Finding the biaxial strain in the (100) plane that brings InGe2SbTe5 (Cm) to a chosen density

We look for the biaxial strain in the (100) plane that brings the density of InGe2SbTe5 (Cm) to 5.56 g/cm³, within 0.02 g/cm³, using PBE calculations in CP2K. We can compute the crystal only at 0, +1.5, +3 and +4.5 %.

We start at 0 % and obtain 5.72 g/cm³. So far the result is too high, and physics points the way: stretching a crystal usually lowers its density. The search therefore tries +3 % and obtains 5.41 g/cm³. A straight line through the last two runs reaches the target at about +1.5 %. The nearest available setting is +1.5 %, and it gives 5.57 g/cm³. That is within the tolerance, so the search stops here.